At which biaxial strain in the (001) plane does the volume per atom of ScGa2Mo (Pmm2) reach 17.20 Å³, to within 0.03 Å³? Calculations with PET-OMat-S in UPET 0.3.1 answer the question. The available runs cover -1, 0, +1 and +2 % and nothing in between.

A first run at 0 % returns 17.41 Å³. It is known that stretching a crystal usually gives it more volume. With the current value too high, the search moves to -1 % and obtains 17.22 Å³. The value meets the target of 17.20 Å³ within the tolerance. The search is complete after two runs.